**Share of As replaced by Sb and the lattice parameter b of Al4As3P (Pmm2)**

For Al4As3P (Pmm2), the question is which share of As replaced by Sb gives a lattice parameter b of 8.14 Å within 0.03 Å. Each run is an r2SCAN calculation in VASP. The entries for this crystal cover 0, 33.3, 66.7 and 100 % and no other settings.

At 0 %, the starting point, the result is 7.96 Å.

A value below the target at the end of the range leaves only one direction open. The run with 33.3 % comes next and gives 8.14 Å. The result meets the target of 8.14 Å within the tolerance. The search is complete.